# A crystal with a chosen effective electron mass among crystals that contain yttrium

Aim: find which of 11 crystals that contain yttrium has an effective electron mass of 0.15 mₑ, within 0.01 mₑ. The effective electron mass is calculated with r2SCAN in VASP, one candidate at a time. Known values of band gap from earlier calculations are given in the table for each candidate.

```
candidate  structure  band gap (eV)
KYSn2O6       P4/mmm            2.3
LuYO3       P6_3/mmc            3.6
Y2Hf2O7         C2/m            4.9
Na3YMgSe4      P-43m            2.7
LaYAl2O6      P2_1/c            4.0
Y2GaInO6       P-6m2            2.8
Y5In3O12          P1            3.8
LuY3Al2O9       P31m            4.7
Y3InO6            Pc            4.3
Y2ScIn5N8         Pm            1.3
YSc4InN6        P2/m            0.9
```

Among crystals that contain yttrium, a larger band gap mostly goes with a larger effective electron mass, according to earlier results. We use this to choose the next candidate.

Y3InO6 is calculated first. The effective electron mass is 0.45 mₑ.

Above the target. Next candidate: Y2ScIn5N8, with a smaller band gap of 1.3 eV. Result: 0.15 mₑ.

This is the crystal we were looking for. No further candidate is needed.